Using MEAM in LAMMPS, we searched for the strain along [001] under uniaxial stress giving a uniaxial stress of 0.9 GPa for MnCoNi2 (Pmmm), to within 0.2 GPa. Runs were possible only at -1, -0.5, +0.5 and +1 %.

The search began at +1 %, with a result of 1.8 GPa. The result so far was too high. It is known that more stretching needs more tensile stress, so +0.5 % was chosen next and gave 0.9 GPa. The value was within the tolerance, which ended the search.